### Picking one of the crystals of space group P4/mmm by its maximum zone-centre phonon frequency without LO shift

Among 12 crystals of space group P4/mmm, we looked for one with a maximum zone-centre phonon frequency without LO shift of 158 cm⁻¹, within 30 cm⁻¹. The maximum zone-centre phonon frequency without LO shift was calculated with PBE in VASP, candidate by candidate.

Earlier work had computed the mean nearest-neighbour distance for all candidates. The values follow.

```
candidate,mean nearest-neighbour distance (Å)
Co2SiGe,2.434
GaAgTeSe,2.855
CsScHf2O6,2.198
CoNiB2,2.150
CaCuO2,2.085
TaNbAg2O6,2.161
La2ZnAu,3.268
CuAgCl2,2.702
Zr3TiN4,2.208
Na5CoSO2,2.210
K2IBr,3.609
TaCo2Ag,2.626
```

Among crystals of space group P4/mmm, a larger mean nearest-neighbour distance had mostly gone with a lower maximum zone-centre phonon frequency without LO shift in earlier results. We used this to choose.

1. A first calculation on CsScHf2O6 gave a maximum zone-centre phonon frequency without LO shift of 838 cm⁻¹.
2. This was too high. We picked La2ZnAu, with a larger mean nearest-neighbour distance of 3.268 Å. The result was 111 cm⁻¹.
3. Too low. The next candidate needed a smaller mean nearest-neighbour distance. GaAgTeSe had 2.855 Å and gave 149 cm⁻¹.

GaAgTeSe gave 149 cm⁻¹. That met the target of 158 cm⁻¹, after three runs.